Control of effective hole mass in Pd3P2S8 (P-3m1) by biaxial strain in the (0001) plane

At which biaxial strain in the (0001) plane does the effective hole mass of Pd3P2S8 (P-3m1) come to 1.15 mₑ, within 0.01 mₑ? This question is addressed by r2SCAN calculations performed with VASP 6.6.1. Prior to these calculations, all structures were relaxed using PBE+D3(BJ). No settings other than -1.5, -1, -0.5 and 0 % were included in the calculations.

Starting at -0.5 %, we obtain 1.21 mₑ. With the result too high and only one point available, the trend cannot be inferred, so we also calculate at -1 %, obtaining 1.18 mₑ. From a linear estimate through the last two points, the target should lie at roughly -1.50 %. At -1.5 %, the closest available setting, we obtain 1.15 mₑ. Agreement with 1.15 mₑ is thus achieved within the tolerance, concluding the search after three runs.

The table below collects every run reported here, in the sequence in which it was performed.

| strain (%) | hole mass (mₑ) |
|---|---|
| -0.5 | 1.21 |
| -1 | 1.18 |
| -1.5 | 1.15 |